### Search over biaxial strain in the (001) plane for a set strain normal to the plane of AgIrRu2 (Pmm2)

The question is which biaxial strain in the (001) plane brings the strain normal to the plane of AgIrRu2 (Pmm2) to 1.0 %, within 0.1 %. Calculations with PBEsol in VASP answer it. Runs are possible only at -1, -0.5, +0.5 and +1 %.

At +1 %, the first result is -0.9 %.

So far the result is too low. Since a crystal that is stretched in a plane usually gets thinner across it, the next setting is -0.5 %. It gave 0.5 %.

A straight line through the last two results points to roughly -1.04 %. The next run uses -1 %, the nearest setting. It yields 1.0 %.

This is close enough to 1.0 %. The search is complete.

The table lists every run described above, in the order made.

```
strain (%),normal strain (%)
1,-0.9
-0.5,0.5
-1,1.0
```